Which of 10 crystals that contain cadmium has a minimum direct gap of 1.719 eV, within 0.100 eV? We calculate the minimum direct gap for one candidate at a time with HSE06@PBE in GPAW 26.7.0. Before these calculations, each structure was relaxed with r2SCAN. The table gives the known mean atomic mass of each candidate.

| candidate | mean atomic mass (u) |
|---|---|
| Cd2PbTe2Se (Cm) | 128 |
| CdHClO (P6_3mc) | 41 |
| MgZn3Cd2O6 (Cm) | 45 |
| MgCdW2O8 (P2) | 53 |
| MgCd2C3N6 (C2/m) | 31 |
| In2CdSe4 (I-4) | 94 |
| AlInCdTe2S2 (C2) | 82 |
| Zn2Cd3Sn3O8 (C2) | 60 |
| CdCO3 (R-3c) | 34 |
| Mg2Cd2Te3Se (Cm) | 92 |

Earlier results on crystals that contain cadmium show mean atomic mass and minimum direct gap moving in opposite directions in most cases. So a higher mean atomic mass points to a smaller minimum direct gap.

The first calculation, for CdCO3, gives a minimum direct gap of 5.471 eV.

We need to come down, so we choose In2CdSe4, whose mean atomic mass is higher, at 94 u. This gives 1.725 eV.

The target was 1.719 eV, and this crystal meets it. We stop after two runs.